# Screening crystals that contain sulfur by minimum direct gap

The search covers 16 crystals that contain sulfur and seeks a minimum direct gap of 1.197 eV, within 0.100 eV. Each step is one HSE06 calculation in VASP. All calculations use structures relaxed earlier with PBE. Known beforehand is the mean atomic mass of every candidate:

<table>
<tr><th>candidate</th><th>structure</th><th>mean atomic mass (u)</th></tr>
<tr><td>Mg2SeS</td><td>P-4m2</td><td>39.91</td></tr>
<tr><td>B2TeS2</td><td>I4_1md</td><td>42.67</td></tr>
<tr><td>Ag2SnAs2S6</td><td>P-3</td><td>61.51</td></tr>
<tr><td>CdHg2S3</td><td>P3m1</td><td>101.63</td></tr>
<tr><td>ZnPb2S3</td><td>P3m1</td><td>95.99</td></tr>
<tr><td>Lu2CdS4</td><td>spinel</td><td>84.37</td></tr>
<tr><td>Mg2ZrTiS6</td><td>R3</td><td>38.01</td></tr>
<tr><td>Zn2HgTe2S</td><td>P3m1</td><td>103.10</td></tr>
<tr><td>Zr4SN4O</td><td>Cm</td><td>46.90</td></tr>
<tr><td>Na2S</td><td>P6_3/mmc</td><td>26.01</td></tr>
<tr><td>KScTeS</td><td>R3m</td><td>60.93</td></tr>
<tr><td>TiSnS4</td><td>I-4m2</td><td>49.14</td></tr>
<tr><td>MgPbSeS</td><td>R3m</td><td>85.63</td></tr>
<tr><td>Zn2SeS</td><td>P3m1</td><td>60.45</td></tr>
<tr><td>SnSeS</td><td>Imma</td><td>76.58</td></tr>
<tr><td>Ge4SN4O</td><td>Cm</td><td>39.46</td></tr>
</table>

Earlier results for crystals that contain sulfur show that those with a higher mean atomic mass mostly have a smaller minimum direct gap. This guides the choice. For Mg2ZrTiS6, the first candidate, the minimum direct gap is 2.314 eV. The result is above the target. A higher mean atomic mass is needed, so Ag2SnAs2S6 (61.51 u) comes next and gives 1.263 eV. That is the crystal we were looking for, found after two runs.